At which pressure does the volume per atom of ZrHf3N4 (Cmmm) reach 11.651 Å³, within 0.010 Å³? Calculations with PBE in VASP answer this. We can compute the crystal only at 0, 1.5, 3 and 6 GPa.

We start at 0 GPa and obtain 11.782 Å³. So far the result is too high, and physics points the way: pressure lowers the volume per atom. The search therefore tries 1.5 GPa and obtains 11.716 Å³. Drawing a straight line through the two latest points puts the target near 3.0 GPa. At 3 GPa, the nearest setting we can use, the value is 11.652 Å³. That is within the tolerance, so the search stops here.